Target: a band gap of 2.13 eV for HfTiO4 (I-4m2), within 0.02 eV. Variable: biaxial strain in the (001) plane. Method: PBEsol in FLEUR MaX-R8.1. The available settings are restricted to -2.4, -1.2, 0, +1.2 and +2.4 %.

The search starts at 0 %, which gives 2.26 eV. The result exceeds the target, and one run gives no direction. The second run, at +1.2 %, yields 2.16 eV.

The last step moved the value in the right direction but not far enough. The next run goes further, to +2.4 %, and gives 2.07 eV. Neither +1.2 % nor +2.4 % reaches the tolerance, although the target of 2.13 eV lies between their results and the two settings are neighbours. The search therefore ends without a match. Closest: +1.2 %, with 2.16 eV. By linear interpolation, the target would be reached at about +1.6 %.

The table that follows summarizes every run, in the order in which it was made.

| strain (%) | band gap (eV) |
|---|---|
| 0 | 2.26 |
| 1.2 | 2.16 |
| 2.4 | 2.07 |